The question is which of the 11 crystals of space group P3m1 that contain carbon reaches a density of 5.0 g/cm³ within 0.3 g/cm³. Each candidate gets its own calculation with MACE-MPA-0 in MACE. Known beforehand is the mean atomic mass of every candidate:

| candidate | mean atomic mass (u) |
|---|---|
| SrZrCO | 51.71 |
| HfMo5CN5 | 61.69 |
| Ta2NbCN2 | 82.47 |
| TiVC | 36.94 |
| Si2GeC3 | 27.47 |
| NbRuCN | 55.00 |
| TiNb4CN4 | 48.75 |
| ZrHfCN | 73.93 |
| TiNbCN | 41.70 |
| Ta3W3C4 | 114.24 |
| Si3C5 | 18.04 |

In crystals of space group P3m1 that contain carbon, mean atomic mass and density mostly rise together, according to earlier results. So a higher mean atomic mass points to a higher density. This guides the choice.

1. The first calculation, for HfMo5CN5, gives 9.8 g/cm³.
2. The result is above the target, so a crystal with a lower mean atomic mass comes next. This is Si2GeC3, with 27.47 u. Its result is 4.1 g/cm³.
3. A straight line through the last two results puts the target at a mean atomic mass of about 32.87 u. Of the candidates left, TiVC is closest, at 36.94 u. It gives 5.1 g/cm³.

This crystal matches the target. The search ends after three runs.